Calculations with PBEsol, carried out in GPAW, are used to find the biaxial strain in the (0001) plane that brings the band gap of ZnS (wurtzite) to 2.10 eV, within 0.02 eV. Runs exist for 0, +1, +2 and +3 % only.

A first calculation at 0 % returns 2.16 eV. Too high a value at the very first setting, which lies at one end of the range, leaves settings on one side only. Of these, +1 % is tried next and gives 2.14 eV. Drawing a straight line through the two latest results puts the target near +3.0 %. At +3 %, the nearest setting, the result is 1.95 eV. The runs at +1 % and +3 % enclose the target. The next one, at +2 %, returns 2.05 eV. The search ends without a match. The target of 2.10 eV falls between the results for +1 % and +2 %, two neighbouring settings, and neither is within the tolerance. +1 % is closer, with 2.14 eV, and a straight line between the results meets the target at about +1.4 %.